Question: at what biaxial strain in the (0001) plane is the band gap of Al2O3 (R-3c) equal to 6.16 eV, within 0.02 eV? Method: LDA calculations with SIESTA 5.4.2. Keep in mind that runs can be done at -0.5, 0, +0.5 and +1 % and nowhere in between.

At 0 %, the first result is 6.50 eV. The value is too high. With only one run we cannot yet tell which direction lowers it, so a second run follows at −0.5 %: 6.62 eV.

A straight line through the last two runs reaches the target at about +1.42 %. The nearest available setting is +1 %, which gives 6.17 eV. That is close enough to the target of 6.16 eV, and we are done after three runs.